We look for the biaxial strain in the (0001) plane at which HfNbO4 (R-3m) has a mean nearest-neighbour distance of 2.152 Å, within 0.002 Å. The runs use PET-OMat-S in UPET. The search is limited to -3, -2, -1 and 0 %. Runs at other settings are not possible.

The first run, at 0 %, gives 2.188 Å. So far the result is too high. We know that stretching a crystal usually moves its atoms apart. This points to -2 %, which gives 2.163 Å. A straight line through the last two runs reaches the target near -2.9 %. The closest available setting is -3 %, which gives 2.151 Å. The result meets the tolerance. We stop here.